In this example we search among 12 crystals that contain arsenic. The goal is a band gap of 1.6 eV, within 0.1 eV. We run rSCAN calculations in GPAW 26.7.0, one candidate after another. Keep in mind how the structures were prepared. They were relaxed earlier with PBE.

Before starting, look at the mean atomic mass. The table gives it for all candidates.

\begin{tabular}{lr}
\hline
candidate & mean atomic mass (u) \\
\hline
Ca2Hg2SbAs (P4mm) & 113.00 \\
AlIn2As2P (Cm) & 72.91 \\
In2AsP (P-4m2) & 83.88 \\
Ga3SbAsP (P3m1) & 72.80 \\
GaIn2As3 (Imm2) & 87.35 \\
Al4Sb2AsP (Pm) & 57.17 \\
Ga2AsP (P3m1) & 61.34 \\
CsKFe4As4 (Cmmm) & 69.51 \\
GaCuAsBr (I2\_12\_12\_1) & 72.02 \\
Al2Ga2AsP3 (Fmm2) & 45.16 \\
In3SbAsP (P3m1) & 95.35 \\
Al3GaAs3P (Amm2) & 50.80 \\
\hline
\end{tabular}

The mean atomic mass is a good guide here. For crystals that contain arsenic, earlier results show that a higher mean atomic mass mostly means a smaller band gap. We choose candidates with this in mind.

1. We start with In3SbAsP. The calculation gives 0.0 eV.
2. The value lies below the target. The next candidate should have a lower mean atomic mass. Al3GaAs3P has 50.80 u, and it gives 1.6 eV.

This crystal is the one we wanted. The search ends after two runs.